# Finding a target formation energy among crystals that contain molybdenum

Which of these 12 crystals that contain molybdenum has a formation energy of -0.205 eV/atom, to within 0.030 eV/atom? We find out by calculating candidates one after another with r2SCAN+D3(BJ) in GPAW 26.7.0. Each candidate's mean atomic mass is known beforehand and is listed here.

```
candidate          mean atomic mass (u)
WMoTeS3 (Pm)                         84
ReMoS4 (Cc)                          68
Mo4Te6SeS (Pm)                      105
WMoSe3S (P3m1)                       91
VMo3S8 (Pmm2)                        50
Mo2TeSe3 (P-3m1)                     93
TiMoS4 (Cm)                          45
MoN (P6_3/mmc)                       55
TaMoS4 (P-6m2)                       68
WMoSe3S (Pm)                         91
W3MoTe2Se3S3 (Pm)                   103
WMoTe4 (Cm)                         132
```

Within crystals that contain molybdenum, the formation energy is mostly higher when the mean atomic mass is higher, based on earlier results. We lean on that here. First up is VMo3S8, with a formation energy of -1.068 eV/atom. We fell short, so the next pick has a higher mean atomic mass. That is WMoTe4, with 132 u, giving -0.216 eV/atom. This crystal fits the requirement, which wraps up the search after two runs.